Here it is shown how one of 13 crystals of space group I4/mmm that contain fluorine can be found with a formation energy within 0.10 eV/atom of −1.65 eV/atom. Each calculation is made with PET-MAD-S 1.6 in UPET 0.3.1 and covers a single candidate.

From earlier calculations, the mean nearest-neighbour distance is already available for every candidate. These values are shown below.

```json
[
  {"candidate": "Zn2CdBr4F2", "mean nearest-neighbour distance (Å)": 2.33},
  {"candidate": "NaLi2F3", "mean nearest-neighbour distance (Å)": 1.99},
  {"candidate": "K2MgF4", "mean nearest-neighbour distance (Å)": 2.17},
  {"candidate": "ZnCd2Br4F2", "mean nearest-neighbour distance (Å)": 2.32},
  {"candidate": "Ag3Cl2F", "mean nearest-neighbour distance (Å)": 2.45},
  {"candidate": "Ag3ClF2", "mean nearest-neighbour distance (Å)": 2.33},
  {"candidate": "Cd3Cl4F2", "mean nearest-neighbour distance (Å)": 2.34},
  {"candidate": "Na2MgF4", "mean nearest-neighbour distance (Å)": 2.01},
  {"candidate": "Mg2CdPbF8", "mean nearest-neighbour distance (Å)": 2.24},
  {"candidate": "Rb2MgF4", "mean nearest-neighbour distance (Å)": 2.25},
  {"candidate": "Li3ScCl4F2", "mean nearest-neighbour distance (Å)": 2.17},
  {"candidate": "Sr2CaMgF8", "mean nearest-neighbour distance (Å)": 2.29},
  {"candidate": "Li2AgF3", "mean nearest-neighbour distance (Å)": 2.00}
]
```

Earlier results for crystals of space group I4/mmm that contain fluorine show that those with a larger mean nearest-neighbour distance mostly have a higher formation energy. This is used to guide the choice of the next candidate.

A value of −3.43 eV/atom is obtained for K2MgF4, the first candidate. The result lies below the target. For this reason Ag3Cl2F is taken next, as its mean nearest-neighbour distance is larger (2.45 Å). A value of −0.81 eV/atom is obtained. A linear estimate from the last two results gives a mean nearest-neighbour distance of about 2.36 Å for the target. Among those left, Cd3Cl4F2 is nearest with 2.34 Å. It gives −1.59 eV/atom. Since the result is close enough to the target, −1.65 eV/atom, this crystal is taken as the answer.